A search over pressure for a target lattice parameter c in AgPbAs (P4_2/mmc)

At which pressure does AgPbAs (P4_2/mmc) reach a lattice parameter c of 6.3301 Å, within 0.0300 Å? We determine this by PBEsol calculations with the unnamed code. For this question, only the settings 0, 1.5, 3 and 6 GPa are open to us in the runs.

We begin with 0 GPa, which yields 6.8776 Å. Known from physics: pressure usually shortens the lattice parameters. With the current value too high, the search moves to 3 GPa and obtains 6.5534 Å. Drawing a straight line through the last two results, we expect the target near 5.1 GPa. The closest setting we can use is 6 GPa. It gives 6.3473 Å. The result is within the tolerance, which completes the search. In total we made three runs.